**Searching over the biaxial strain in the (0001) plane for a target volume per atom in ZnCdO2 (R3m)**

In this example we ask at which biaxial strain in the (0001) plane the volume per atom of ZnCdO2 (R3m) reaches 14.744 Å³, within 0.020 Å³. We answer the question with calculations using PBE in SIESTA 5.4.2. The calculations can be carried out only at the following settings: -1, -0.5, 0, +0.5 and +1 %.

We begin at 0 % and obtain 14.556 Å³. Our result is too low, and we use what is known to decide the next step. As stretching a crystal usually gives it more volume, the appropriate setting is +0.5 %. With it we obtain 14.649 Å³. A linear estimate from the last two runs places the target near +1.01 %. The closest setting we can use is +1 %, and there the result is 14.736 Å³. This lies within the tolerance, and we stop the search at this point.